A search of crystals that contain tantalum for a given density of states near the Fermi level

The task is to find a crystal with a density of states near the Fermi level of 0.95 states/eV per atom, within 0.03 states/eV per atom, among 10 crystals that contain tantalum. The density of states near the Fermi level of each candidate is computed separately with PBEsol in Quantum ESPRESSO. The crystal structures were relaxed beforehand with PBE.

Each candidate's mean atomic mass, known in advance, is given below.

| candidate | structure | mean atomic mass (u) |
|---|---|---|
| TaMoN2 | P-3m1 | 76 |
| TaRu3 | Cu3Au type | 121 |
| Ta3NbP4 | Pmm2 | 95 |
| TiTa | WC type | 114 |
| TiTaMo2 | P4/mmm | 105 |
| TaNbO4 | Cmmm | 56 |
| TaCrSe4 | Cmmm | 91 |
| TaAlAgRu | F-43m | 104 |
| TiTaCo2 | P4/mmm | 87 |
| TiTaN | Cmmm | 81 |

In earlier results for crystals that contain tantalum, crystals with a higher mean atomic mass mostly have a higher density of states near the Fermi level. This rule, which applies to crystals that contain tantalum, directs the search. We begin with TiTaMo2 and obtain 1.27 states/eV per atom. This result is too high. A crystal with a lower mean atomic mass is tried next. That is TaCrSe4, with a mean atomic mass of 91 u. It gives 0.43 states/eV per atom. Linear estimate from the last two points: a mean atomic mass of about 100 u. The closest remaining candidate is TaAlAgRu, at 104 u, which gives 0.95 states/eV per atom. Since this agrees with the target 0.95 states/eV per atom, the crystal sought has been found.